The goal is an ionisation energy of 4.736 eV, within 0.005 eV, for GeSe (Pnma). The setting to adjust is the number of layers, and each run uses SCAN in GPAW. Before these calculations, the structures had been relaxed with another method, rev-vdW-DF2. Runs can only be set up at the following settings: 1, 2, 3 and 4 layers.

Starting at 2 layers, the result is 4.698 eV.

The value is too low. One run alone does not tell the direction, so we try 4 layers next and get 4.735 eV.

Since this is within the tolerance, no further runs are needed. In total the search took two runs.